This page records a search among 14 sheets that contain hafnium for an ionisation energy of 6.054 eV (tolerance 0.070 eV). Each candidate was calculated individually with r2SCAN+D3(BJ) as implemented in VASP.

For each candidate, the band gap has already been calculated. These values are collected below.

| candidate | form | band gap (eV) |
|---|---|---|
| Hf2TiS6 | 2 layers | 0.859 |
| Hf2TeSeS2 | 2 layers | 0.290 |
| Hf2SnS6 | single layer | 1.457 |
| ZrHfTeS3 | single layer | 0.169 |
| HfSn2Se5S | single layer | 0.736 |
| ZrHf2Se5S | 2 layers | 0.909 |
| Hf3Te2Se3S | single layer | 0.341 |
| HfTeS | single layer | 0.232 |
| Hf2TeSe2S | 2 layers | 0.353 |
| ZrHfS4 | 2 layers | 1.473 |
| HfSeS | 5 layers | 0.932 |
| Hf2TiSe3S3 | single layer | 0.519 |
| ZrHf2Te2S4 | single layer | 0.826 |
| Hf4Se3S5 | single layer | 1.237 |

Earlier results for sheets that contain hafnium show that those with a larger band gap mostly have a higher ionisation energy. This tendency guides the choice of the next candidate.

Starting with ZrHfS4, the result is 6.720 eV. As the result exceeds the target, the search moves to a smaller band gap. The next candidate, HfSeS (0.932 eV), yields 6.069 eV. The result falls within the tolerance, so this crystal is the one that was looked for, and the search ends after two runs.